**Finding the strain along [111] under uniaxial stress at which Cu (fcc) reaches the wanted product of resistivity and mean free path**

For Cu (fcc), the aim is to find the strain along [111] under uniaxial stress at which the product of resistivity and mean free path becomes 6.630 ×10⁻¹⁶ Ω m², within 0.005 ×10⁻¹⁶ Ω m². This was done with r2SCAN, using the unnamed code. Keep in mind that we can run it at 0, +1, +2 and +3 %, and at no other setting.

The first setting tried was 0 %, and it gave 6.571 ×10⁻¹⁶ Ω m². Next comes +1 %, with a result of 6.602 ×10⁻¹⁶ Ω m². The reason for this choice is that the first run, at an end of the available settings, gave a value that was too low, which leaves only one side open. A linear estimate from the last two runs gives about +1.9 %. The next run was therefore at +2 %, the nearest available setting, with a result of 6.633 ×10⁻¹⁶ Ω m². That meets the target within the tolerance, so there was no need to go further. In all, the search used three runs.